The task is to find which of 14 sulfur vacancies has a defect formation energy of 1.781 eV, within 0.090 eV. The defect formation energy is calculated for one candidate at a time with rev-vdW-DF2 in VASP. Values of maximum shift of a host atom for the candidates, as obtained in earlier calculations, are collected below.

| candidate | crystal structure | defect | max. shift of a host atom (Å) |
|---|---|---|---|
| VMoS4 | P-6m2 | S vacancy (next to 3 V), cell of 23 atoms | 0.551 |
| NiPS3 | C2/m | S vacancy (site 1 of 2), cell of 29 atoms | 0.327 |
| Hf3TiS8 | P2/m | S vacancy (site 2 of 3), cell of 23 atoms | 0.370 |
| Mo4SeS7 | P3m1 | S vacancy (site 5 of 7), cell of 35 atoms | 0.074 |
| WSeS | P-6m2 | S vacancy, cell of 23 atoms | 0.044 |
| Ga2SeS | R3m | S vacancy, cell of 27 atoms | 0.247 |
| ZnCdHgS3 | C2 | S vacancy (site 4 of 4), cell of 23 atoms | 1.073 |
| ZnIn2S4 | R3m | S vacancy (next to 3 In and 1 Zn), cell of 27 atoms | 1.472 |
| TaMoSe2S2 | P-6m2 | S vacancy, cell of 23 atoms | 0.402 |
| GeSb2Te3S | R3m | S vacancy, cell of 27 atoms | 0.211 |
| SiS2 | Ibam | S vacancy, cell of 35 atoms | 0.324 |
| W2Mo2SeS7 | P3m1 | S vacancy (site 2 of 7), cell of 35 atoms | 0.072 |
| Mo4TeSe4S3 | P3m1 | S vacancy (site 1 of 3), cell of 35 atoms | 0.142 |
| ZrHfS4 | P-3m1 | S vacancy (next to 3 Zr), cell of 23 atoms | 0.068 |

The selection relies on a trend seen in earlier results for sulfur vacancies: a larger maximum shift of a host atom mostly accompanies a lower defect formation energy.

For the first candidate, the S vacancy in WSeS, the defect formation energy comes out as 3.671 eV. As the result lies above the target, the S vacancy in VMoS4 is chosen next for its larger maximum shift of a host atom of 0.551 Å. It yields 1.873 eV. With the value too high, the next choice is the S vacancy in ZnCdHgS3, whose maximum shift of a host atom of 1.073 Å is larger. The calculation gives 2.440 eV. The result for the S vacancy in ZnCdHgS3 moved away from the target, contrary to the rule of thumb, so the maximum shift of a host atom alone does not determine the outcome. The search continues. Since the value exceeds the target, the search moves to a larger maximum shift of a host atom and takes the S vacancy in ZnIn2S4 (1.472 Å). Its result is 1.824 eV. With this result the target of 1.781 eV is met within the tolerance, and the search among the crystals ends here.